The aim is to find the thickness of a film with (110) faces at which the work function of AlNiCu (half-Heusler) reaches 4.660 eV, within 0.006 eV. Calculations with LDA in CP2K are used to answer this. All structures used here had first been relaxed with PBE. The choice is limited to 3.9, 5.9, 7.9 and 9.9 Å, because runs were possible only at these settings.

We start at 7.9 Å, which gives 4.605 eV. This lies below the target. To find out which way to go, a second run is made at 5.9 Å, and it gives 4.658 eV. The difference from the target is within the tolerance, and the search was complete after two runs.